Which of 10 crystals that contain indium has a maximum zone-centre phonon frequency without LO shift of 1236.88 cm⁻¹, within 20.00 cm⁻¹? The maximum zone-centre phonon frequency without LO shift is calculated for one candidate at a time with PET-OMat-S in UPET.

The following table gives the volume per atom of the candidates. The values come from earlier calculations.

```
candidate    structure  volume per atom (Å³)
Al2InBi3          P3m1                35.756
In2B3Sb3As2         Cm                21.248
GaInO3        P6_3/mmc                12.014
InB3N4           P-6m2                10.651
YInN2             P3m1                17.168
Al2GaIn2N5          C2                12.798
Ga3In3As5P        Pmm2                26.127
In2AsP              Pm                28.023
In3P2N            P3m1                22.822
AlIn2N3          I-4m2                14.052
```

Among crystals that contain indium, a larger volume per atom has in earlier results mostly gone together with a lower maximum zone-centre phonon frequency without LO shift. The search draws on this tendency. Starting with Ga3In3As5P, we obtain 311.40 cm⁻¹. This is too low, so a crystal with a smaller volume per atom comes next. It is InB3N4, with a volume per atom of 10.651 Å³, and it gives 1227.51 cm⁻¹. The tolerance is satisfied. The search ends with this crystal.